The question is at which share of Te replaced by S the mean nearest-neighbour distance of Mg3CdTe3Se (Pmm2) reaches 2.5910 Å, within 0.0100 Å. Calculations with PBEsol in VASP answer it. The set of accessible settings is limited to 0, 33.3, 66.7 and 100 %.

The first setting is 100 %. It yields 2.4734 Å. Run 1 used the outermost setting. The value was below the target. Settings past this end do not exist. The search therefore continues inward with 66.7 %. This run gives 2.5289 Å. Drawing a straight line through the last two runs puts the target at about 29 %. The run is made at 33.3 %, as close as possible. It gives 2.5930 Å. The target of 2.5910 Å is met within the tolerance. The search stops here.

Every run described above appears in the next table. The order matches the order of the calculations.

| share replaced (%) | mean nearest-neighbour distance (Å) |
|---|---|
| 100 | 2.4734 |
| 66.7 | 2.5289 |
| 33.3 | 2.5930 |